The question for Ta2O5 (Cmmm) is at which strain along [001] under uniaxial stress its volume per atom reaches 14.68 Å³, within 0.03 Å³. We answer it with PBE calculations in VASP 6.6.1. Runs exist for 0, +1.5, +3 and +4.5 % and for no other settings, so the question has to be answered on this grid.

A first calculation at 0 % yields 14.15 Å³.

Our current result is too low. We know from physics that stretching a crystal usually gives it more volume. This points to +3 % as the next setting, and the calculation gives 14.52 Å³.

From a straight line through the two latest points, the target should lie near +4.3 %. The closest setting available, +4.5 %, yields 14.70 Å³.

This agrees with the target within the tolerance, which concludes the search.

Each run mentioned above appears in the table that follows, in the sequence in which it was carried out.

```json
[
  {"strain (%)": 0, "volume per atom (Å³)": 14.15},
  {"strain (%)": 3, "volume per atom (Å³)": 14.52},
  {"strain (%)": 4.5, "volume per atom (Å³)": 14.70}
]
```